Selection among films that contain mercury by electron affinity

This search looks for a crystal with an electron affinity of 4.296 eV, within 0.040 eV, among 11 films that contain mercury. Each candidate is calculated separately with r2SCAN as implemented in the unnamed code.

Values of band gap for the candidates, as obtained in earlier calculations, are collected below.

```
candidate             crystal structure                     film  band gap (eV)
Sr3Hg2PbCl12(11-20)                   –   8 Å, Hg at the surface          2.719
Cd3Hg2Se2S3(11-20)                  R3m                    6.4 Å          1.524
Cd3Hg2SeS4(100)                   I-4m2                    4.2 Å          1.754
CdHg2Se2S(100)                   Cmc2_1                   12.8 Å          1.090
CdHgTeS(11-20)                      R3m                    6.7 Å          1.280
Mg2CdHgTe4(11-20)                  P3m1                   11.4 Å          1.760
MgZnHgTe3(11-20)                   P3m1                    4.5 Å          2.415
Hg2Pb3Te5(11-20)                      –  11 Å, Hg at the surface          0.634
MgCdHg3S5(100)                     Imm2                    4.1 Å          1.846
Zn4HgTe2Se3(11-20)                  R3m                    6.2 Å          1.872
Zn2CdHg3Se3S3(10-10)               P31m                   18.5 Å          1.026
```

Earlier results for films that contain mercury show that those with a larger band gap mostly have a smaller electron affinity. This guides the choice of candidates.

Starting with MgZnHgTe3(11-20), the calculated electron affinity is 3.240 eV.

With the value too low, the next choice is Zn2CdHg3Se3S3(10-10), whose band gap of 1.026 eV is smaller. The calculation gives 4.777 eV.

The last two results, taken on a straight line, reach the target at a band gap of approximately 1.461 eV. The candidate closest to this value is Cd3Hg2Se2S3(11-20) (1.524 eV), for which the result is 4.290 eV.

This meets the target within the tolerance, and the crystal sought is thus identified.